Calculations with LDA, performed with GPAW, are used to establish at which biaxial strain in the (100) plane the band gap of NaSbBr2Cl2 (Pm) comes to 1.50 eV within 0.01 eV. The crystal structures had been relaxed beforehand with PBE+D3(BJ). The settings open to calculation are restricted to 0, +1, +2 and +3 %.

The search is begun at +1 %, where 1.62 eV is obtained.

Because the value is too high and the direction of the required change is not yet known, a second calculation is performed at +3 %. The result is 1.50 eV.

This is within the tolerance, and the search ends.